At what biaxial strain in the (001) plane does the mean nearest-neighbour distance of Ta2Mo2Te7Se (Pm) come to 2.7335 Å (within 0.0006 Å)? To find out, we ran r2SCAN+rVV10 calculations in the unnamed plane-wave code. The available settings are 0, +0.75, +1.5 and +2.25 %, and no others can be run.

Starting at 0 %, we get 2.7203 Å.
The value so far is too low. Since stretching a crystal usually moves its atoms apart, the next setting to try is +0.75 %, and it gives 2.7243 Å.
A straight line through the last two runs reaches the target at about +2.47 %. The nearest available setting is +2.25 %, which gives 2.7332 Å.
With that, the result is inside the tolerance and no further runs are needed.

Below is the complete run log for this search, in the order the runs were made.

```
strain (%),mean nearest-neighbour distance (Å)
0,2.7203
0.75,2.7243
2.25,2.7332
```